Calculations with PBEsol in VASP 6.6.1 were used to find the shear strain between [0001] and [11-20] at which the mean nearest-neighbour distance of ScAlGaN3 (P3m1) came to 2.092 Å, to within 0.002 Å. Runs were available for 0, +1.8, +3.6 and +5.4 %, and only for these.

The first run, at 0 %, gave 2.106 Å. Next came +1.8 %, which gave 2.091 Å. It was chosen because the first run, made at an extreme setting, had given a value that was too high, leaving settings on one side only. Since this met the target within the tolerance, the search was complete after two runs. Interpolation between the runs put exactly 2.092 Å at about +1.68 %.